In this example we wanted to know at which pressure the mean nearest-neighbour distance of TaS2 (P6_3/mmc) reached 2.4549 Å, within 0.0010 Å. We answered this with PBE+rVV10L calculations in VASP 6.6.1. We restricted ourselves to 0, 1.5, 3 and 6 GPa, because no calculations could be carried out at any other setting.

We started at 0 GPa and got 2.4784 Å. At this point the value was too high. We knew that pressure usually brings the atoms closer together, so we chose 1.5 GPa as the next setting, on the side that this pointed to. It gave 2.4721 Å. The last two runs defined a straight line, which met the target at about 5.6 GPa. We chose 6 GPa as the nearest setting, and it gave 2.4551 Å. The value lay within the tolerance, and the search was complete after three runs.